### Matching a wanted density among crystals of four elements

Which of 12 crystals of four elements has a density of 4.3 g/cm³, within 0.2 g/cm³? To answer this, the candidates are calculated one at a time with PET-OMat-S in UPET. For each candidate, the known mean atomic mass is listed below.

\begin{tabular}{lrr}
\hline
candidate & structure & mean atomic mass (u) \\
\hline
HfTiVN3 & P3m1 & 53.2 \\
Na3TaNb2O9 & P-3m1 & 38.6 \\
TiNb2VSe8 & C2/m & 76.4 \\
Y3Sc4InN8 & Pm & 42.1 \\
VGaGeC & R3m & 51.3 \\
TiNiIrRu & P4mm & 100.0 \\
LiLaTa2O7 & I-4m2 & 56.3 \\
CoNi2PdB4 & Pm & 40.7 \\
Zr6FeTeS & P-6 & 84.8 \\
GaIn3AsP3 & Pmm2 & 72.8 \\
AlIn6As3P4 & R3m & 76.0 \\
CaMgC2O6 & R-3 & 18.4 \\
\hline
\end{tabular}

Earlier work on crystals of four elements gives a rule. A higher mean atomic mass mostly means a higher density. The search follows this rule. The first calculation is for Zr6FeTeS. Its density is 7.1 g/cm³. This lies above the target. A crystal with a lower mean atomic mass is tried next: LiLaTa2O7, at 56.3 u. The result is 6.7 g/cm³. The result is too high. The next candidate is Na3TaNb2O9, with a lower mean atomic mass of 38.6 u. It gives 5.0 g/cm³. This is too high. So the next candidate should have a lower mean atomic mass. It is CaMgC2O6, with a mean atomic mass of 18.4 u. It gives 2.8 g/cm³. The wanted mean atomic mass lies between 18.4 u and 38.6 u, judging by the results and the rule that guided the search. No untried candidate falls in this range. The search therefore ends here, after four runs. The closest value was 5.0 g/cm³, for Na3TaNb2O9.